The objective is a mean nearest-neighbour distance of 2.4795 Å for TiNi (P2_1/m), to within 0.0007 Å, by adjusting the thickness of a film with (010) faces. Each run is a CHGNet 0.3.0 calculation in the chgnet package. Only the following settings can be evaluated: 6, 7.9, 9.9 and 11.9 Å.

An initial run is made at 11.9 Å and gives 2.4931 Å. The first run used the setting at one end of the available range, and its result was too high. Only settings on one side therefore remain, and the next run uses 9.9 Å. It gives 2.4929 Å. The change was in the correct direction but insufficient, so the search continues further to 7.9 Å, where the value is 2.4883 Å. As the last step was in the right direction but too small, the setting is advanced to 6 Å. The result is 2.4798 Å. This is within the tolerance of the target, and the search ends.